A screen of crystals that contain magnesium for a chosen band gap

Among 15 crystals that contain magnesium, we look for a band gap of 2.850 eV, allowing a tolerance of 0.100 eV. The band gap is computed with PBEsol in GPAW, one candidate at a time. Prior to these calculations, the structures were relaxed with PBE. For all candidates, the mean atomic mass is known in advance, as given in the following table.

| candidate | structure | mean atomic mass (u) |
|---|---|---|
| MgSnS2 | P4/mmm | 52 |
| SrMgHfTiO6 | Pmmm | 43 |
| Mg2Zn2SeS3 | Pm | 44 |
| CaMg4Ta | P-6m2 | 53 |
| MgPb3 | P-6m2 | 161 |
| MgCd2Te3 | P3m1 | 105 |
| MgBeS4 | P2_1/c | 27 |
| MgTiO3 | R3m | 24 |
| MgCdSe2 | P6_3mc | 74 |
| MgAu4Sn | F-43m | 155 |
| MgO | Pm-3n | 20 |
| MgZnCd2Te4 | I-4 | 103 |
| Mg2Zn | C2/c | 38 |
| MgSiO3 | C2/m | 20 |
| MgZnSi2O6 | Cm | 24 |

In crystals that contain magnesium, as earlier results show, those with a higher mean atomic mass mostly have a smaller band gap. The search is directed accordingly. We start with SrMgHfTiO6, which gives 2.030 eV. This is too low, so a crystal with a lower mean atomic mass comes next: MgO, whose mean atomic mass is 20 u. It gives 2.822 eV. With this result, the crystal sought has been found, after two runs in total.